Calculations with LDA, performed in VASP 6.6.1, were used to establish at which biaxial strain in the (0001) plane the density of Si9Ge (R3m) came to 2.793 g/cm³ within a tolerance of 0.010 g/cm³. No settings other than -3, -1.5, 0, +1.5 and +3 % could be used for the runs.

The first run, at 0 %, gave 2.699 g/cm³. The current value was too low, and because stretching a crystal usually lowers its density, the search turned to the side this implied. At -3 % the result was 2.828 g/cm³.

From a linear estimate based on the last two runs, the target was expected at about -2.2 %. The next run, at -1.5 %, gave 2.762 g/cm³. The search therefore found no suitable setting. Of the two neighbouring settings -3 % and -1.5 %, whose results lay on either side of the target of 2.793 g/cm³, -1.5 % was closer, with 2.762 g/cm³. Linear interpolation gave an estimate of about -2.2 %.